An ionisation energy of 5.92 eV, within 0.09 eV, is the target for a search among 10 films with (001) faces. The calculations use LDA in GPAW, one candidate after another. The crystal structures were relaxed with PBEsol beforehand.

The table gives the band gap of the candidates, known from earlier calculations.

| candidate | crystal structure | film | band gap (eV) |
|---|---|---|---|
| PbTe(001) | – | 10 Å, Pb at the surface | 0.8 |
| CaCl2(001) | – | 10 Å, Ca at the surface | 4.9 |
| LiAlO2(001) | P4_12_12 | 7.8 Å | 3.7 |
| InS(001) | Pnnm | 3.9 Å | 1.3 |
| SnO2(001) | P4_2/mnm | 8.0 Å | 0.5 |
| MgZnO2(001) | – | 12 Å, Zn at the surface | 1.2 |
| SnF2(001) | P4_12_12 | 6.1 Å | 2.8 |
| CsHgSe(001) | – | 7 Å, Cs at the surface | 1.0 |
| MgWO4(001) | P2/c | 9.9 Å | 3.1 |
| RhAsTe(001) | P2_13 | 6.2 Å | 0.3 |

The search is guided by a trend seen in earlier results for films with (001) faces: where the band gap is larger, the ionisation energy is mostly higher as well.

For the first candidate, CsHgSe(001), the ionisation energy comes out as 2.67 eV. The result is too low. A crystal with a larger band gap follows, CaCl2(001) at 4.9 eV, and gives 6.96 eV. Drawing a straight line through the last two results gives a band gap of about 4.0 eV. LiAlO2(001), with 3.7 eV, lies nearest and yields 6.61 eV. A straight line through the last two results puts the target at a band gap of about 1.3 eV. Of the crystals left, InS(001) comes nearest (1.3 eV) and gives 5.61 eV. Too low, so the search moves to a larger band gap. The choice is SnF2(001), with 2.8 eV, which gives 5.91 eV. The result lies within the tolerance, so this crystal is the one sought. The search took five runs.